Among 13 crystals that contain niobium, which one has a Debye temperature close to 271.2 K? We accept anything within 10.0 K. Each run is a SevenNet-0 calculation in SevenNet 0.13.0. The table below lists the volume per atom for each candidate. These values come from earlier calculations.

\begin{tabular}{lrr}
\hline
candidate & structure & volume per atom (Å³) \\
\hline
HfNbB2 & R-3m & 13.4 \\
NbSi2BiO8 & I-4m2 & 12.0 \\
TaNbRuO6 & C2/m & 11.8 \\
YNbO4 & Imm2 & 22.8 \\
NbCrC2 & R-3m & 10.0 \\
HfNbMoC & P-6m2 & 15.7 \\
TiNbAlC & P-6m2 & 14.4 \\
Ca2TiNbO6 & Pmm2 & 12.8 \\
NbCo4W & F-43m & 12.5 \\
NbW4MoSi8Ge4 & Amm2 & 14.5 \\
KSrNb2O6 & P4/mmm & 13.5 \\
BaNaNb2O6 & P4/mmm & 13.6 \\
NbMo2 & Fmmm & 16.7 \\
\hline
\end{tabular}

For crystals that contain niobium, a larger volume per atom mostly goes with a lower Debye temperature. That is what earlier results show. So it guides which candidate we pick. First up is BaNaNb2O6, which gives 547.8 K. That is too high. So we want a crystal whose volume per atom is larger. We take NbMo2, with a volume per atom of 16.7 Å³. It gives 240.6 K. Fit a line through the two latest results. It suggests a volume per atom of roughly 16.4 Å³. Among the rest, HfNbMoC is closest with 15.7 Å³. That gives 271.9 K. This is close enough to 271.2 K. So this crystal is the one we wanted.